### Matching of a target density within a set of crystals that contain germanium

The task is to identify which of 14 crystals that contain germanium has a density of 5.3 g/cm³ within 0.2 g/cm³. Candidates are calculated one after another with PBEsol, using VASP. For all candidates, the mean atomic mass is available beforehand. The values are listed below.

\begin{tabular}{lrr}
\hline
candidate & structure & mean atomic mass (u) \\
\hline
ZnGeAs2 & R3m & 72 \\
Pd2SiGe & Pmc2\_1 & 78 \\
Si6GeSnC6 & R3m & 31 \\
Si5Ge3PbC3 & Pm & 50 \\
Ge7Sn5 & C2 & 92 \\
YNi2Ge2 & I4/mmm & 70 \\
ZnAl2GeN4 & Pm & 31 \\
GeSnPb6C6 & R3m & 108 \\
LiPd2Ge & Heusler & 73 \\
Ge2BiSbTe5 & Cm & 124 \\
YAgGe & P-62m & 90 \\
Ni3Pt3Si2Ge & I-4m2 & 99 \\
Co5Si3Ge2 & P2/m & 52 \\
Ag2GeS3 & Imm2 & 64 \\
\hline
\end{tabular}

In earlier results for crystals that contain germanium, the mean atomic mass and the density mostly increase together. This relation, limited to crystals that contain germanium, served as a guide in the search. The first candidate is Ge7Sn5, for which a density of 6.3 g/cm³ is obtained. As the value exceeds the target, a candidate with a lower mean atomic mass is chosen, namely LiPd2Ge (73 u), which yields 9.0 g/cm³. The rule of thumb is not followed by LiPd2Ge, whose result moved away from the target. Factors other than the mean atomic mass therefore play a role, and the search is continued. A crystal with a lower mean atomic mass is required because the result lies above the target. Si6GeSnC6, with a mean atomic mass of 31 u, is calculated next and gives 4.2 g/cm³. A straight line through the last two results places the target at a mean atomic mass of about 41 u. Of the remaining candidates, Si5Ge3PbC3 (50 u) comes closest and gives 5.2 g/cm³. This crystal is thus the one sought, and no further candidates were calculated. In total, four runs were made.